## Matching a target defect formation energy within a set of point defects in crystals that contain nitrogen

Which of 9 point defects in crystals that contain nitrogen has a defect formation energy of 8.82 eV, within 0.30 eV? Candidates are calculated one after another with PBEsol, run in VASP. The candidates and their outward shift of the neighbours, taken from earlier calculations:

| candidate | crystal structure | defect | mean outward shift of neighbours (Å) |
|---|---|---|---|
| Ti3CrN4 | P4/mmm | Cr-on-Ti antisite (site 2 of 2), cell of 32 atoms | 0.0 |
| GaInN2 | P3m1 | In vacancy (site 1 of 2), +2.4% biaxial strain in the (0001) plane, cell of 31 atoms | 0.1 |
| ScAl3In2N6 | P31m | Al vacancy, cell of 35 atoms | 0.3 |
| Hf5CN4 | Immm | Hf vacancy (site 2 of 3), cell of 29 atoms | 0.1 |
| Zr2HfNb3N6 | Amm2 | Hf-on-Nb antisite (site 1 of 3), cell of 24 atoms | 0.0 |
| Ti4C3N | Pm-3m | N vacancy, cell of 31 atoms | 0.1 |
| Sr2BBrN2 | R-3m | Sr vacancy, cell of 23 atoms | 0.5 |
| MgSiN2 | I-42d | Mg vacancy, cell of 31 atoms | 0.2 |
| Zr2Hf2C3N | R-3m | N-on-C antisite (next to 3 Hf and 3 Zr), cell of 32 atoms | 0.0 |

Earlier results for point defects in crystals that contain nitrogen show that those with a larger outward shift of the neighbours mostly have a higher defect formation energy. This was used to guide the choice.

The search starts with the Cr-on-Ti antisite in Ti3CrN4, for which a defect formation energy of 2.78 eV is obtained.

Since the last value falls short of the target, a candidate with a larger outward shift of the neighbours is chosen. The Al vacancy in ScAl3In2N6 (0.3 Å) gives 8.97 eV.

This crystal matches the target, so the search is stopped. Total: two runs.